## Dependence of the Fermi velocity of AlNi (CsCl type) on biaxial strain in the (111) plane

At what biaxial strain in the (111) plane does the Fermi velocity of AlNi (CsCl type) equal 7.143 ×10⁵ m/s to within 0.010 ×10⁵ m/s? This is determined by WC calculations in Elk 10.4.9. The atomic positions and cell shapes come from an earlier relaxation with PBE. Calculations are available only at the following settings: 0, +1.5, +3 and +4.5 %.

Run 1: at +4.5 %, result 6.954 ×10⁵ m/s.

With +1.5 %, the next run gives 7.139 ×10⁵ m/s. This setting was chosen because the first run, made at the outermost available setting, gave a value below the target, which leaves settings on one side only. The result lies within the tolerance, so the search ends here.